**Screening films with (11-20) faces for a target electron affinity**

The question is which of 9 films with (11-20) faces has an electron affinity of 4.571 eV, within 0.040 eV. I answer it by calculating the candidates one after another with PBE+D3 in CP2K. The starting point was a set of structures relaxed earlier with PBEsol.

The table below gives the band gap of each candidate, as known from earlier calculations.

```
candidate	crystal structure	film	band gap (eV)
GaAs(11-20)	wurtzite	12.0 Å	1.16
Al2GaN3(11-20)	P3m1	6.2 Å	2.22
Zn3Cd2Te2S3(11-20)	R3m	6.1 Å	1.91
SiGe3Sn2(11-20)	P3m1	8.4 Å, H-capped	0.96
MgZnSe2(11-20)	–	8 Å, Se at the surface	2.29
Al2PN(11-20)	R3m	6.9 Å	1.38
GaIn4As2P3(11-20)	R3m	6.2 Å	0.50
CdO(11-20)	wurtzite	5.5 Å	0.92
Al2SbAs(11-20)	P3m1	10.4 Å	1.05
```

I used a trend from earlier results for films with (11-20) faces. Those with a larger band gap mostly have a smaller electron affinity. The first calculation, for Al2SbAs(11-20), gives 3.996 eV. Since the result is too low, I moved to GaIn4As2P3(11-20), whose band gap is smaller at 0.50 eV. The result is 4.596 eV. I therefore ended the search here, since this is the crystal I set out to find.